Looking through crystals of space group R-3 for a given density

The goal is a density of 5.0 g/cm³, with a tolerance of 0.1 g/cm³, among 15 crystals of space group R-3. We work through them one by one with rVV10 calculations in the unnamed plane-wave code. What we already know for every candidate is the mean atomic mass, listed here.

```
candidate  mean atomic mass (u)
ScCl3                     37.83
FeCl3                     40.55
CrCl3                     39.59
Li2ReCl6                  45.87
Cu2GeCl6                  45.82
CdAsSe3                   84.85
InGeTe3                  114.05
GeSbTe3                  115.44
CrI3                     108.17
CdPSe3                    76.06
TiGeO3                    33.70
Au2ReCl6                  88.09
FeBr3                     73.89
CrBr3                     72.93
SiBiTe3                  123.97
```

The choice is guided by earlier results for crystals of space group R-3, in which a higher mean atomic mass mostly came with a higher density.

First we calculate Li2ReCl6. The result is 3.6 g/cm³. The result is below the target, so we pick a crystal with a higher mean atomic mass, namely CdAsSe3 at 84.85 u, and get 5.3 g/cm³. A straight line through the last two results puts the target at a mean atomic mass of about 77.97 u. Of the crystals left, CdPSe3 comes nearest with 76.06 u, and it gives 5.0 g/cm³. Since the result is within the tolerance of the target value, this is the crystal we wanted.